# Progress on screening single layers by band gap

The task is to pick out, from 12 single layers, one with a band gap of 1.1 eV within 0.2 eV. The candidates are calculated singly with r2SCAN+D4 in the unnamed code. For each candidate, the mean nearest-neighbour distance is known from calculations done before. The values are:

```
candidate   mean nearest-neighbour distance (Å)
AlCl3                                     2.324
AlN                                       1.791
GaN                                       1.835
In2SeS                                    2.584
GaSe                                      2.444
MgCdI4                                    2.949
In6TeSe3S2                                2.615
In4TeSeS2                                 2.584
BN                                        1.443
Bi5SbSe9                                  2.865
Bi5SbTe9                                  3.072
Al6TeSe3S2                                2.412
```

Among single layers, a larger mean nearest-neighbour distance has mostly gone with a smaller band gap in earlier results, so that is our guide here. First up is AlCl3, with a band gap of 6.3 eV. Too high. Going to a larger mean nearest-neighbour distance, we tried Bi5SbTe9 (3.072 Å) and got 1.1 eV. That matches the target of 1.1 eV, so this crystal is our answer and the search is done.